Finding a target maximum zone-centre phonon frequency without LO shift among crystals of space group P-42m

Among 11 crystals of space group P-42m, we looked for one with a maximum zone-centre phonon frequency without LO shift of 391.54 cm⁻¹, within 8.00 cm⁻¹. The maximum zone-centre phonon frequency without LO shift was calculated with PET-OMat-S+D3(BJ) in UPET, candidate by candidate.

We started from earlier results. The table gives the volume per atom for each candidate.

| candidate | volume per atom (Å³) |
|---|---|
| CdHg3I8 | 40.164 |
| Zn4Te2SeS | 24.499 |
| Hg4Te2SeS | 31.355 |
| Mg4Te2SeS | 28.165 |
| CdHg3Br8 | 33.194 |
| CdHg3Cl8 | 27.848 |
| Zn4TeSe2S | 23.159 |
| Cd4Te2SeS | 30.652 |
| AlGa2BN4 | 9.638 |
| Ga5CuS8 | 20.181 |
| Hg4TeSe2S | 29.970 |

Earlier results for crystals of space group P-42m showed a pattern. Those with a larger volume per atom mostly had a lower maximum zone-centre phonon frequency without LO shift. This guided the choice.

1. First came CdHg3I8. Its maximum zone-centre phonon frequency without LO shift was 154.47 cm⁻¹.
2. That was too low. So a crystal with a smaller volume per atom came next: CdHg3Cl8, with 27.848 Å³. It gave 267.67 cm⁻¹.
3. Below the target. A crystal with a smaller volume per atom was needed. We took Zn4TeSe2S (23.159 Å³), which gave 275.24 cm⁻¹.
4. Too low. The next candidate needed a smaller volume per atom. Ga5CuS8 had 20.181 Å³ and gave 389.63 cm⁻¹.

That was within the tolerance, so this crystal was the one sought. No more crystals were tried.